Al (fcc): setting the volume per atom with the strain along [111] under uniaxial stress

Using PBEsol in VASP 6.6.1, we look for the strain along [111] under uniaxial stress that brings the volume per atom of Al (fcc) to 16.34 Å³, with a tolerance of 0.01 Å³. The available settings are limited to -2, -1, 0, +1 and +2 %.

Starting at -2 %, the result is 16.05 Å³. Our current value is too low, and stretching a crystal usually gives it more volume. The search therefore moves to 0 %, which gives 16.18 Å³. The last two runs, joined by a straight line, put the target at roughly +2.5 %. At +2 %, the closest setting to that, the result is 16.34 Å³. The result is close enough to the target, so we are done after three runs.